Screening of crystals that contain tin for a target value of band gap

For 9 crystals that contain tin, the task is to find one whose band gap equals 2.322 eV within 0.100 eV, by calculating the band gap of single candidates in the unnamed plane-wave code with PBEsol.

The mean atomic mass is known for all candidates, as shown in the table.

\begin{tabular}{lrr}
\hline
candidate & structure & mean atomic mass (u) \\
\hline
SiGe3Sn4O16 & Immm & 40.70 \\
Si2SnC3 & Cmc2\_1 & 35.15 \\
InCoAu2Sn2 & Immm & 134.19 \\
GeSnO4 & C2 & 42.56 \\
In2Co3Pd3Sn2 & Pmm2 & 96.31 \\
SiSnPb2O8 & Cmm2 & 57.43 \\
SnC & zinc blende & 65.36 \\
Ba6SiSnO10 & I-42m & 62.82 \\
CuPdSn & I4/mmm & 96.23 \\
\hline
\end{tabular}

Among crystals that contain tin, a higher mean atomic mass has mostly been found together with a smaller band gap in earlier results, and the search is guided accordingly.

The search begins with SnC, giving 0.777 eV. As the last result is too low, SiGe3Sn4O16, with a lower mean atomic mass (40.70 u), was calculated next and gave 1.187 eV. Being below the target, the result points to a lower mean atomic mass. For Si2SnC3 (mean atomic mass 35.15 u), the calculation gave 2.385 eV. The target is met by Si2SnC3, at 2.385 eV. The search required three runs.